This section asks which of 13 crystals of three elements reaches a minimum direct gap of 1.607 eV, to within 0.200 eV. Candidates are calculated one by one with PBEsol+D3 in SIESTA. The structures were not relaxed at the level used here. They were relaxed beforehand with PBEsol.

Each candidate's mean atomic mass is already available. The values are given below.

```
candidate	structure	mean atomic mass (u)
AlInO3	R3c	38.0
NaBiS2	R-3m	74.0
CdSe2O5	C2/c	43.8
Ga5As3P2	R3m	63.5
Lu2Si2O7	C2/m	47.1
Li3PO4	Pnma	14.5
Al5As4P	Cm	46.6
Zn7Se2S5	I-4m2	55.4
InAlN2	Pm	42.5
CuBiS2	Pnma	84.2
Mg3ZnS4	R-3m	33.3
ZnGeO3	R3c	37.2
InAgS2	I-42d	71.7
```

For crystals of three elements, earlier results link mean atomic mass and minimum direct gap. Those with a higher mean atomic mass mostly have a smaller minimum direct gap. This relation guides the choice.

The first candidate is AlInO3. Its minimum direct gap comes out as 2.437 eV.

Since the result is too high, Lu2Si2O7 is chosen next for its higher mean atomic mass of 47.1 u. It yields 4.646 eV.

The result for Lu2Si2O7 runs against the expected trend. Thus the mean atomic mass is not the only factor. Since the result lies above the target, a crystal with a higher mean atomic mass is taken next: CuBiS2, at 84.2 u, which gives 0.701 eV.

Line through the last two results: mean atomic mass ≈ 75.7 u. Nearest candidate left is NaBiS2 at 74.0 u. It gives 1.598 eV.

This crystal is therefore the one that was sought.